We searched 15 crystals of space group R3 that contain oxygen for one with a band gap of 3.1 eV, to within 0.2 eV. Candidates were calculated one after the other with r2SCAN+rVV10 in VASP 6.6.1. All structures were taken from an earlier relaxation with PBEsol.

The table below lists the mean atomic mass of each candidate, which is already known.

```
candidate,mean atomic mass (u)
Ce2SnPbO6,70.2
MgCdSn2O6,47.0
Ta3MoO6,73.5
Sc2GaInO6,37.0
AlGaBi2O6,61.1
NbMn2FeO6,35.5
MgCdGe2O6,37.8
YIn3O6,52.9
FeRuBi2O6,67.1
TiFe2BiO6,46.5
ScGa3O6,35.0
ScAl3O6,22.2
GaIn3O6,51.0
HfCdCuSnO6,56.9
BaTiFe2O6,39.3
```

Among crystals of space group R3 that contain oxygen, a higher mean atomic mass mostly goes with a smaller band gap, according to earlier results. This guides which candidate to try next.

1. The first candidate is ScGa3O6, whose band gap comes out as 4.0 eV.
2. Since the result is too high, we moved to a higher mean atomic mass and calculated TiFe2BiO6 (46.5 u), obtaining 0.0 eV.
3. A straight line through the last two results puts the target at a mean atomic mass of about 37.6 u. Of the candidates left, MgCdGe2O6 comes nearest (37.8 u), and it gives 3.2 eV.

That matches the target of 3.1 eV, so this is the crystal sought, found after three runs.